Of 13 crystals of 5 elements, one was sought with a formation energy of −1.1706 eV/atom, within 0.1000 eV/atom. The formation energy was calculated candidate by candidate, using PBEsol in VASP 6.6.1. The volume per atom of each candidate was already known from earlier calculations:

| candidate | volume per atom (Å³) |
|---|---|
| Rb2InAgBrCl5 (I4mm) | 28.1 |
| AlIn2BSb2As2 (Amm2) | 25.6 |
| Be2SiSnSb3As (P1) | 24.5 |
| Al4Ga4Sb6PN (I-42m) | 25.0 |
| BaSrNbPbO6 (Pmmm) | 15.2 |
| MgGaInSnN4 (Pm) | 13.6 |
| Al2GaIn5Sb2P6 (Pm) | 25.4 |
| Ta2BiPTe4O4 (Cm) | 22.6 |
| KCaZrNbO6 (F-43m) | 13.2 |
| MnCdSn2P2N2 (P3m1) | 17.8 |
| Ta4WMoC2N4 (Cm) | 10.5 |
| Sr4Sc2TaNbO12 (I4/mmm) | 13.2 |
| HfWGeSnO8 (Imm2) | 11.8 |

The next candidate was chosen using earlier results for crystals of 5 elements, in which a larger volume per atom mostly came with a higher formation energy.

First candidate: Al2GaIn5Sb2P6. Its formation energy came out as −0.1871 eV/atom.

To bring the value down toward the target, a smaller volume per atom was tried: Ta2BiPTe4O4, at 22.6 Å³, which gave −1.1193 eV/atom.

That matched the target of −1.1706 eV/atom within the tolerance, and the search among crystals stopped here.